### Selecting among crystals that contain zinc by effective hole mass

To find which of 13 crystals that contain zinc has an effective hole mass of 0.8 mₑ within 0.1 mₑ, candidates are calculated singly with PBE in VASP. The table lists the minimum direct gap of each candidate from earlier calculations.

| candidate | structure | minimum direct gap (eV) |
|---|---|---|
| Mg2Zn2Te3Se | Pmm2 | 1.277 |
| Mg8ZnCdO10 | R-3m | 2.239 |
| Zn2Cd3S5 | R3m | 1.178 |
| K2ZnSiSe4 | I-4 | 2.199 |
| Zn8Te3Se4S | P3m1 | 0.318 |
| Zn4HgS5 | I-4m2 | 1.180 |
| MgZnAl4O8 | Cm | 3.268 |
| MgZn7S8 | P3m1 | 2.186 |
| Zn7SeS6 | R3m | 1.460 |
| La2ZnO4 | Cmce | 2.207 |
| Zn3Cd3Se2S4 | P3m1 | 0.678 |
| MgZn3Se4 | Cm | 1.389 |
| Mg5ZnSe6 | Cmmm | 0.765 |

The choice among crystals that contain zinc is guided by earlier results. Within crystals that contain zinc, a larger minimum direct gap mostly comes with a larger effective hole mass.

1. MgZn3Se4 comes first and gives an effective hole mass of 0.3 mₑ.
2. The target lies above this value, so Zn7SeS6, at a larger minimum direct gap of 1.460 eV, is calculated next: 0.4 mₑ.
3. Too low, so the search moves to a larger minimum direct gap. MgZn7S8, with 2.186 eV, gives 0.5 mₑ.
4. The result falls short of the target. Mg8ZnCdO10, whose minimum direct gap is larger at 2.239 eV, follows and gives 1.5 mₑ.
5. Since the value is above the target, K2ZnSiSe4 is chosen for its smaller minimum direct gap of 2.199 eV. Its result is 0.7 mₑ.

This is the crystal sought. The search took five runs.